For Sc4AlN5 (I4/mmm), the pressure was sought at which the calculated volume per atom equals 10.588 Å³ within 0.020 Å³. All runs used PBEsol in VASP. Only the settings 0, 2.5, 5, 7.5 and 10 GPa were accessible in the calculations.

Starting at 0 GPa, the calculation yields 10.711 Å³. Because pressure lowers the volume per atom, a result that is too high points to 2.5 GPa as the next setting. That run gives 10.590 Å³. Since this is within the tolerance, no further runs are needed, and the search is complete after two runs.